For Hf3Nb2O10 (I4/mmm), the biaxial strain in the (001) plane giving a volume per atom of 10.15 Å³ within 0.04 Å³ is sought through PBEsol calculations in VASP 6.6.1. Within this study, simulations are restricted to -2.4, -1.2, 0, +1.2 and +2.4 %.

Initially, at 0 %, the value is 10.36 Å³.

At this stage the result is too high. It is known that stretching a crystal usually gives it more volume. The search therefore moves to -2.4 %, which yields 10.01 Å³.

From a straight line through the two latest results, the target lies near -1.4 %. We use -1.2 %, the closest setting, and obtain 10.18 Å³.

Since this matches the target of 10.15 Å³ within the tolerance, no further runs are needed.